The task is to find a biaxial strain in the (001) plane for SiO2 (rutile). At that biaxial strain in the (001) plane, the volume per atom should be 7.74 Å³, within 0.02 Å³. Calculations with PBEsol in Quantum ESPRESSO answer this. The settings at which a calculation may be performed are restricted to -2, -1, 0, +1 and +2 %.

At 0 %, the first run yields 7.86 Å³. So far the result was too high. It is known that stretching a crystal usually gives it more volume. That pointed to -2 % as the next setting. The run gave 7.64 Å³. The last two runs give a straight line. That line hits the target at roughly -1.1 %. So the next run is at -1 %. It yields 7.75 Å³. The run at -1 % gives 7.75 Å³. This meets the target of 7.74 Å³. The search took three runs.